Among 13 films with (110) faces, an ionisation energy of 6.93 eV, within 0.20 eV, is sought. Each candidate is calculated in turn with HSE06@PBE in GPAW 26.7.0. Before these calculations, each structure was relaxed with PBEsol.

Values of the band gap, taken from earlier calculations, are listed for all candidates.

| candidate | crystal structure | film | band gap (eV) |
|---|---|---|---|
| Ga2AsP(110) | I-42d | 13.7 Å | 1.5 |
| ZnSe2(110) | Pa-3 | 4.4 Å | 1.9 |
| ZnF2(110) | rutile | 13.3 Å | 5.5 |
| ZnSe(110) | zinc blende | 11.9 Å | 2.7 |
| GaSb(110) | zinc blende | 17.3 Å | 0.9 |
| ZnTe(110) | zinc blende | 6.4 Å | 2.2 |
| K3Sb(110) | Fm-3m | 8.9 Å | 0.6 |
| HfSiO4(110) | I4_1/amd | 9.3 Å | 6.3 |
| LiZnP(110) | – | 8 Å, Li at the surface | 2.0 |
| RuS2(110) | Pa-3 | 7.9 Å | 0.6 |
| InAgS2(110) | I-42d | 4.1 Å | 3.0 |
| MgO(110) | rock salt | 11.9 Å | 3.7 |
| BeTe(110) | – | 12 Å, Te at the surface | 2.3 |

Earlier results for films with (110) faces show that a larger band gap mostly goes with a higher ionisation energy. This guides the choice of candidates.

The first candidate is ZnF2(110), with an ionisation energy of 10.25 eV. This is too high, so the next candidate has a smaller band gap: BeTe(110), with 2.3 eV. It gives 5.59 eV. Following a linear estimate, the target should lie at a band gap of about 3.2 eV. No remaining crystal is closer to this than InAgS2(110), at 3.0 eV. Its result is 6.80 eV. This meets the target within the tolerance, so the search ends here with this crystal.